There are 9 crystals of space group Cc that contain sulfur to choose from. We want one with a formation energy of -0.167 eV/atom, give or take 0.020 eV/atom. We calculate one candidate at a time with PET-OMat-S+D3(BJ) in UPET. For each candidate, the mean nearest-neighbour distance is already known from earlier calculations. The table shows these values.

| candidate | mean nearest-neighbour distance (Å) |
|---|---|
| Ga2S3 | 2.2555 |
| Cd4SnS6 | 2.4766 |
| GaInS3 | 2.2990 |
| Cd4GeS6 | 2.3893 |
| In2S3 | 2.4667 |
| Cd4SiS6 | 2.3454 |
| Cu2GeS3 | 2.2395 |
| Hg2SeS | 2.5919 |
| Al2S3 | 2.2228 |

I used a trend from earlier results for crystals of space group Cc that contain sulfur. In these, a larger mean nearest-neighbour distance mostly comes with a higher formation energy.

The search begins with Cu2GeS3. Its formation energy is -0.390 eV/atom. The value is too low, so the next crystal needs a larger mean nearest-neighbour distance. We try Cd4GeS6 (2.3893 Å) and get -0.626 eV/atom. For Cd4GeS6, the result went the wrong way. The rule of thumb does not hold here. The mean nearest-neighbour distance alone does not decide the result. The search goes on. Since the result is too low, we look for a larger mean nearest-neighbour distance. Hg2SeS has 2.5919 Å. Its result is -0.168 eV/atom. The value is close enough to -0.167 eV/atom. This crystal is the answer.